Goal of this workflow: a volume per atom of 21.022 Å³ (within 0.600 Å³) for LaNbPb2O6 (Pmm2), reached by adjusting the share of O replaced by S. Each run is a PBEsol calculation in the unnamed plane-wave code. The settings available for a run are 0, 33.3, 50, 83.3 and 100 %, and nothing in between.

Our first setting is 100 %, which gives 28.612 Å³.
With the first run at the end of the range already too high, every remaining candidate lies on one side. The workflow picks 83.3 % and obtains 25.235 Å³.
From the last two runs, a linear estimate lands at about 62 %. The closest setting we have is 50 %. There the value is 25.161 Å³.
We are getting closer but are not there yet, so we continue to 33.3 % and obtain 20.713 Å³.
That is close enough to 21.022 Å³, and the search ends after four runs.